### The density of states near the Fermi level across crystals of space group P4/mmm and the search for a match

The question here is which of 8 crystals of space group P4/mmm has a density of states near the Fermi level of 0.34 states/eV per atom to within 0.01 states/eV per atom. We calculate the density of states near the Fermi level candidate by candidate with HSE06, using VASP. The geometries used throughout were relaxed beforehand with r2SCAN, a different method from the one used for the properties. For guidance we list the known mean atomic mass of each candidate:

| candidate | mean atomic mass (u) |
|---|---|
| BaGa2SnO6 | 49 |
| Pt2SeS | 125 |
| VGa | 60 |
| CrIr | 122 |
| TaNbRh6 | 111 |
| Hf3Pd5 | 133 |
| BaTa2PbO6 | 80 |
| Pt2TeSe | 149 |

In earlier results for crystals of space group P4/mmm, candidates with a higher mean atomic mass mostly also had a higher density of states near the Fermi level, so we let the mean atomic mass steer the search. First in line is BaTa2PbO6. Its density of states near the Fermi level is 0.21 states/eV per atom. The value lies below the target, so we move to Hf3Pd5, whose higher mean atomic mass of 133 u should help. It gives 0.34 states/eV per atom. This is within the tolerance of the target value, so this crystal is the one we were looking for, found after two runs.